Screening crystals that contain zinc for a target band gap

Goal: one of 15 crystals that contain zinc with a band gap of 1.218 eV, within 0.100 eV. Candidates are calculated singly with PBEsol in SIESTA.

I start from the known mean atomic mass of the candidates, listed here.

| candidate | mean atomic mass (u) |
|---|---|
| Zn2CdHgS4 (P-42m) | 71.50 |
| ScZnAlO4 (Imma) | 28.76 |
| ZnHgSeS (R3m) | 94.25 |
| ZnCdNi4O8 (F-43m) | 38.61 |
| Mg3ZnSi2O8 (R-3m) | 23.03 |
| Mn6ZnGeC2 (P4/mmm) | 49.17 |
| ZnWO4 (P2/c) | 52.20 |
| ZnSe (NiAs type) | 72.18 |
| MgZn4PbS6 (R3m) | 57.12 |
| MgZn3O4 (R3m) | 35.56 |
| Y4MgZnS8 (F-43m) | 50.13 |
| ZnAu (Fd-3m) | 131.18 |
| CdZnS2 (P3m1) | 60.48 |
| Zn2Cd2HgS5 (Cm) | 71.65 |
| CaZn2As2 (P-3m1) | 64.14 |

For crystals that contain zinc, earlier results link a higher mean atomic mass to a lower value of band gap in most cases. I pick candidates with this in mind. The search begins with ZnHgSeS. Its band gap is 0.329 eV. Too low, so I move to a lower mean atomic mass and pick ZnSe (72.18 u). The result is 0.000 eV. The result for ZnSe moved away from the target, against the rule of thumb, so the mean atomic mass is not all that counts. I continue the search. Because the last result is too low, Mn6ZnGeC2 is chosen next for its lower mean atomic mass, 49.17 u. It yields 0.000 eV. Below the target. A crystal with a lower mean atomic mass comes next, ScZnAlO4 with 28.76 u, giving 3.463 eV. A straight line through the last two results puts the target at a mean atomic mass of about 41.99 u. Of the candidates left, ZnCdNi4O8 comes nearest, with 38.61 u, and it gives 0.000 eV. The straight line through the last two results crosses the target at a mean atomic mass near 35.15 u. The nearest candidate still open is MgZn3O4, with 35.56 u, and its result is 1.192 eV. That matches the target of 1.218 eV within the tolerance, and I stop after six runs.